The degree of spin polarisation near the Fermi level of 9 crystals that contain sulfur is calculated one candidate at a time, with PBEsol in CP2K, until one reaches 58.7 % within 2.0 %. The crystal structures had been relaxed with rev-vdW-DF2 before these calculations. The candidates and their known mean atomic mass are as follows.

```json
[
  {"candidate": "NbReSe2S2 (P-6m2)", "mean atomic mass (u)": 83.5},
  {"candidate": "VWS4 (P-6m2)", "mean atomic mass (u)": 60.5},
  {"candidate": "VReSe2S2 (P-6m2)", "mean atomic mass (u)": 76.5},
  {"candidate": "VReTe2S2 (P-6m2)", "mean atomic mass (u)": 92.7},
  {"candidate": "ZrTiVS6 (P3m1)", "mean atomic mass (u)": 42.5},
  {"candidate": "VPtS4 (P-3m1)", "mean atomic mass (u)": 62.4},
  {"candidate": "ZrNbVS6 (P3m1)", "mean atomic mass (u)": 47.5},
  {"candidate": "ReWS4 (P-6m2)", "mean atomic mass (u)": 83.0},
  {"candidate": "ReMoS4 (P-6m2)", "mean atomic mass (u)": 68.4}
]
```

The choice is guided by earlier results for crystals that contain sulfur: a higher mean atomic mass usually comes with a lower degree of spin polarisation near the Fermi level. ReWS4 is calculated first and gives 6.6 %. The result lies below the target, so ZrNbVS6 is tried next, as its mean atomic mass is lower (47.5 u). It gives 34.5 %. The value lies below the target, so ZrTiVS6 is chosen for its lower mean atomic mass, 42.5 u. It yields 58.0 %. This meets the target within the tolerance, so the search ends here with this crystal.